At which share of Si replaced by Au does the distance to the site's neighbours of SiO2 (P4_12_12) reach 1.9397 Å, within 0.0010 Å? Calculations with PBEsol in the unnamed plane-wave code answer this. Calculations can be done for 0, 6.25, 12.5 and 25 % and for no other setting.

At 6.25 %, the first run yields 1.9255 Å.

The value is too low. With one point the direction is unclear. At 12.5 %, the second run gives 1.9401 Å.

This is within the tolerance of the target, 1.9397 Å. The search ends here, after two runs.